At which biaxial strain in the (0001) plane does the maximum zone-centre phonon frequency without LO shift of Co2NiSi6 (P-3m1) come to 392 cm⁻¹, within 1 cm⁻¹? Calculations with SevenNet-0 in SevenNet 0.13.0 answer this. Runs are available only at the following settings: -3.6, -2.4, -1.2 and 0 %.

The first run, at -2.4 %, gives 399 cm⁻¹.
The value is above the target, and a single run cannot tell the direction. A second run at -3.6 % gives 402 cm⁻¹.
Drawing a straight line through the last two results puts the target near +0.4 %. The closest setting on offer is 0 %, and it gives 383 cm⁻¹.
A linear estimate from the last two runs points to about -1.7 %. The run is made at -1.2 %, the nearest available setting, and yields 392 cm⁻¹.
That falls within the tolerance, which completes the search in four runs.